Search over biaxial strain in the (001) plane for a chosen strain normal to the plane of Fe2Ni3Pt3 (P4mm)

The task is to find the biaxial strain in the (001) plane at which the strain normal to the plane of Fe2Ni3Pt3 (P4mm) reaches 0.8 %, within 0.2 %. Calculations with MACE-MPA-0 in MACE answer this. Calculations are available only at -1.5, -0.75, +0.75 and +1.5 %.

The first run is at +0.75 %. It gives −0.9 %. A result that is too low calls for a change of setting. The change is chosen because a crystal that is stretched in a plane usually gets thinner across it. −1.5 % is taken next. It yields 1.8 %.

A straight line through the last two runs reaches the target at about −0.67 %. The nearest available setting is −0.75 %. It gives 0.9 %. With 0.9 %, the run at −0.75 % is within the tolerance. The search ends here.